Strain along [001] under uniaxial stress needed to reach a target volume per atom in FeNi (P4/mmm)

Using PET-OMat-S in UPET 0.3.1, we determine at which strain along [001] under uniaxial stress the volume per atom of FeNi (P4/mmm) comes to 11.156 Å³, within 0.005 Å³. The runs were limited to -2.4, -1.2, 0, +1.2 and +2.4 %, and any answer has to be chosen from among these settings.

We begin at +2.4 %, where the calculation gives 11.257 Å³. The value so far is too high. Since stretching a crystal usually gives it more volume, the next setting to try is +1.2 %, which gives 11.223 Å³. The last two results, joined by a straight line, reach the target at about −1.2 %. Taking the nearest available setting, −1.2 %, gives 11.171 Å³. A linear estimate from the last two results puts the target near −1.9 %. We run the closest available setting, −2.4 %, and obtain 11.154 Å³. Since this lies within the tolerance, the search is finished.